Finding the biaxial strain in the (100) plane at which Lu2FeCoC2 (Pmmm) reaches a chosen mean nearest-neighbour distance

The question is at which biaxial strain in the (100) plane the mean nearest-neighbour distance of Lu2FeCoC2 (Pmmm) reaches 2.027 Å, to within 0.001 Å. We answer it by calculation with PET-OMat-S in UPET. It is worth stating the constraint explicitly: the only settings available for runs are -1.2, 0, +1.2 and +2.4 %.

Starting at 0 %, we find 2.018 Å. The value so far is too low. Since stretching a crystal usually moves its atoms apart, the next setting should lie on the side this indicates, and so we take +1.2 %, which gives 2.027 Å. This is within the tolerance, and the search is complete after two runs.